Target formation energy among crystals of space group Pmn2_1 that contain fluorine

Search over 8 crystals of space group Pmn2_1 that contain fluorine for a formation energy of -1.71 eV/atom within 0.09 eV/atom. Method: PBE in VASP 6.6.1, one candidate per run.

Known volumes per atom of the candidates, from earlier calculations:

```json
[
  {"candidate": "Co3O2F4", "volume per atom (Å³)": 10.552},
  {"candidate": "BaMgF4", "volume per atom (Å³)": 15.524},
  {"candidate": "MgPbF4", "volume per atom (Å³)": 13.717},
  {"candidate": "SrMgF4", "volume per atom (Å³)": 13.043},
  {"candidate": "LiAgF2", "volume per atom (Å³)": 13.532},
  {"candidate": "Fe3O2F4", "volume per atom (Å³)": 11.938},
  {"candidate": "CaMgF4", "volume per atom (Å³)": 11.639},
  {"candidate": "Ni3O2F4", "volume per atom (Å³)": 10.425}
]
```

Earlier results for crystals of space group Pmn2_1 that contain fluorine show that those with a larger volume per atom mostly have a lower formation energy. This guides the choice.

Start with Co3O2F4: -1.45 eV/atom. Too high, hence Fe3O2F4, with volume per atom 11.938 Å³, which is larger. It gives -1.69 eV/atom. This matches -1.71 eV/atom within the tolerance, so this crystal is the one looked for.